The question here is at which strain along [100] under uniaxial stress the mean nearest-neighbour distance of AgBi2S3Br (P2_1/m) reaches 2.729 Å, within 0.001 Å, and calculations with PBEsol in GPAW are used to answer it. Only the settings -2.4, -1.2, 0, +1.2 and +2.4 % are open to calculation, which means that the value in question has to be located within this fixed set.

A first calculation at +1.2 % yields 2.709 Å. The value is below the target, and a single run leaves open which way to go. A further run is therefore made at 0 %, with the result 2.716 Å. A straight line through the last two runs reaches the target at about −2.2 %. The nearest available setting is −2.4 %, which gives 2.729 Å. The value is within the tolerance, so the search stops at this point.